# Which crystal to pick among crystals that contain chlorine for a target band gap

This entry follows a search among 11 crystals that contain chlorine for a band gap of 4.84 eV, to within 0.20 eV. Each candidate was calculated in turn with PBE in GPAW. For reference, here is the mean nearest-neighbour distance of every candidate, taken from previous calculations.

```
candidate            structure  mean nearest-neighbour distance (Å)
CaHCl                 P6_3/mmc                                 2.48
Li6NiCl8                 Fm-3m                                 2.50
K2Au2I3Cl3                Fmm2                                 2.67
CsRbSr2Cl6                Amm2                                 3.00
KCdCl3        cubic perovskite                                 2.84
BaCl2                    P-62m                                 3.18
Sr2Zr2P3Cl3               Amm2                                 2.67
InHCl2                  P4/mmm                                 2.23
Cs2ClF                    R-3m                                 3.22
TiVCl2F6                 Fm-3m                                 2.14
Sr2Sn2As3Cl3                Cm                                 2.80
```

Earlier results for crystals that contain chlorine show that those with a larger mean nearest-neighbour distance mostly have a larger band gap. This guides the choice of the next candidate.

Starting with Sr2Zr2P3Cl3, the calculated band gap is 0.00 eV.

Below the target, so the search turns to a larger mean nearest-neighbour distance. For Cs2ClF, with a mean nearest-neighbour distance of 3.22 Å, the result is 4.94 eV.

This crystal is the one we were looking for, so the search stops here.